**Tuning the mean nearest-neighbour distance of EuPd2Ge2 (P4/nmm) by pressure**

My aim in this section is to find the pressure at which EuPd2Ge2 (P4/nmm) attains a mean nearest-neighbour distance of 2.6175 Å, to within 0.0050 Å. The calculations were done with CHGNet 0.3.0, using the chgnet package. Calculations are available only at the following settings: 0, 4, 8 and 12 GPa.

I started the search at 0 GPa, where the value comes out as 2.6918 Å. The value so far is too high. Since pressure usually brings the atoms closer together, I move to 4 GPa, which gives 2.6507 Å.

A linear estimate from the last two results places the target near 7.2 GPa. I therefore ran at 8 GPa, the closest setting available, which gives 2.6171 Å. This lies within the tolerance of the target, so I end the search here, after three runs.